Search over 14 point defects in crystals that contain sulfur for a change in volume per atom of 1.662 % within 0.200 %. Method: PBE+D3(BJ) in GPAW, one candidate per run.

Earlier calculations give the distance to the site's neighbours of each candidate:

```
candidate  crystal structure                                                              defect  mean distance to neighbours (Å)
Ga2SeS                 P-6m2                                          Sn-doped, cell of 32 atoms                             2.63
Mo4Se7S                 P3m1                                          Cl-doped, cell of 36 atoms                             2.48
Sn4Te3S5                  Cm                                                              25% Al                             2.53
BiSCl                   Pnma                                          Pb-doped, cell of 24 atoms                             2.86
TiS2               CdI2 type                                          As-doped, cell of 27 atoms                             2.57
In2SeS                  P3m1                                                              25% Bi                             2.99
WSeS                   P-3m1                                                               25% P                             2.43
NbMoSe3S                P3m1                                           P-doped, cell of 36 atoms                             2.44
Ga8Se5S3                P3m1                                          Fe-doped, cell of 48 atoms                             2.40
Zr2SeS3                 P3m1                                                            8.33% As                             2.66
MoSeS                  P-3m1  Re-doped, −3% biaxial strain in the (0001) plane, cell of 24 atoms                             2.45
ZrTi2S6                P-3m1                                           V-doped, cell of 36 atoms                             2.39
NbWSe2S2                P3m1                                          Cr-doped, cell of 24 atoms                             2.42
ReMoTeS3                P3m1                                          Sb-doped, cell of 24 atoms                             2.79
```

Among point defects in crystals that contain sulfur, a larger distance to the site's neighbours has mostly gone with a larger change in volume per atom in earlier results, and the choice follows this.

As-doped TiS2 comes first and yields -0.874 %. Too low. Next is Sb-doped ReMoTeS3, whose distance to the site's neighbours is larger (2.79 Å). Result: 0.087 %. Below the target, so a larger distance to the site's neighbours is needed: In2SeS with 25% Bi, at 2.99 Å, gives 1.546 %. This crystal is therefore the answer, found after three runs.